Target: a density of 4.83 g/cm³, within 0.20 g/cm³. Candidates: 13 crystals of space group P4/mmm. Method: PBEsol in VASP, one crystal per run.

Each candidate's mean atomic mass is known beforehand and appears in the table below.

```
candidate    mean atomic mass (u)
Mg6ZnCdO8                    28.2
AlAg                         67.4
Ti3Ru2Mo                     73.6
LaSc2S4Cl                    49.1
Sr2RuSnO6                    49.1
Ti2NbAl12Mo                  38.0
ZnPbTeS                     108.1
Cd2TeSe                     107.8
Ba2GeSnO6                    56.2
Sc2SbP                       60.7
ReW3O12                      58.1
LuIn2Pt                     149.9
ZrGa5Co                      71.3
```

Earlier results for crystals of space group P4/mmm show that those with a higher mean atomic mass mostly have a higher density. We use this to guide the choice of the next candidate.

1. The calculation for Ti3Ru2Mo, our first candidate, returns 8.42 g/cm³.
2. To bring the value down toward the target, we try a lower mean atomic mass. Mg6ZnCdO8, at 28.2 u, gives 4.67 g/cm³.

That result is within the tolerance, so this crystal is the one sought.